Finding a crystal with a wanted minimum direct gap among crystals of two elements

Goal of this workflow: among 9 crystals of two elements, find one whose minimum direct gap is within 0.2 eV of 1.6 eV. The candidates are calculated one at a time in Quantum ESPRESSO at the rSCAN level. Structure relaxation was done in an earlier step, using r2SCAN. We already have the mean atomic mass of all candidates. Here it is:

```
candidate     structure  mean atomic mass (u)
LiF           rock salt                    13
SiO2               Ama2                    20
SiO2           P6_3/mmc                    20
Ca2Si      antifluorite                    36
SiO2             rutile                    20
CrSi2            P6_222                    36
CdS         zinc blende                    72
LaCl3            P6_3/m                    61
CaH2           P6_3/mmc                    14
```

The search draws on a trend seen in earlier results for crystals of two elements: a higher mean atomic mass mostly comes with a smaller minimum direct gap.

To begin, we calculate SiO2 (P6_3/mmc) and obtain 6.0 eV. Above target. Going to a higher mean atomic mass, we calculate LaCl3 (61 u) and get 5.1 eV. We need to come down, so we try CdS, whose mean atomic mass of 72 u is higher. The calculation gives 1.3 eV. This is where the search stops. Judging by the results and the guiding rule, a matching crystal would have a mean atomic mass somewhere between 61 u and 72 u. Among the candidates not yet tried, none lies there. The closest result so far is 1.3 eV, for CdS.